**Tuning the minimum direct gap of BiSb3Te5Se (R3m) through the biaxial strain in the (001) plane**

The minimum direct gap of BiSb3Te5Se (R3m) is to be brought to 0.40 eV, within 0.01 eV, by choosing the biaxial strain in the (001) plane. Calculations use r2SCAN+D3(BJ) in GPAW. Only the settings -3, -2, -1 and 0 % are available for calculation.

Run 1 is at 0 % and gives 0.30 eV. At the starting setting, which lies at one end of the range, the value came out too low. All remaining candidates lie on one side of this setting. Of these, -1 % was run next. Its result is 0.35 eV.

A linear estimate gives about -2.0 %. The nearest setting that can be used is -2 %. It gives 0.40 eV. This is within the tolerance. The search is complete.